## Adjustment of strain along [001] under uniaxial stress to reach a specified density for Ga3AlN4 (Cm)

The strain along [001] under uniaxial stress at which the density of Ga3AlN4 (Cm) reaches 5.498 g/cm³, within 0.007 g/cm³, is determined from PBEsol calculations performed with VASP 6.6.1. The accessible settings were limited to -2.4, -1.2, 0, +1.2 and +2.4 %, and no intermediate values were considered.

An initial run at 0 % yields 5.446 g/cm³. The current value was too low. Given that stretching a crystal usually lowers its density, a run at -1.2 % was carried out, and 5.479 g/cm³ was found. Linear estimation based on the last two runs gives a setting of about -1.9 %. The run at -2.4 %, the closest available, results in 5.513 g/cm³. No setting meets the tolerance. The neighbouring settings -2.4 % and -1.2 % give results either side of the target of 5.498 g/cm³, but neither lies close enough. The nearer is -2.4 %, with 5.513 g/cm³, and a straight line between the two results reaches 5.498 g/cm³ at about -1.9 %.